Here the task is to find the pressure that brings the volume per atom of SnTe (rock salt) to 23.66 Å³, with a tolerance of 0.20 Å³. The runs are done with r2SCAN in the unnamed code. Runs are possible at -2, -1, 0, 0.9, 2.1, 4.5, 9, 15, 22.5 and 30 GPa, and at no other settings.

The first run, at 0 GPa, gives 32.33 Å³. The value so far is too high. Since pressure lowers the volume per atom, I move to 9 GPa, which gives 27.88 Å³. From a straight line through the two latest points I estimate about 17.53 GPa. So I run at 15 GPa, the nearest setting available, and find 26.10 Å³. If the value changed linearly, the target would be reached at about 23.22 GPa. The closest available setting is 22.5 GPa. It gives 24.42 Å³. That moved in the right direction, though not far enough. The next run is at 30 GPa, further on, and gives 23.17 Å³. I end the search without a match. Settings 22.5 GPa and 30 GPa bracket 23.66 Å³, yet both miss it by more than the tolerance. I report 30 GPa, the closer one, with 23.17 Å³, and note that linear interpolation puts the target near 27.06 GPa.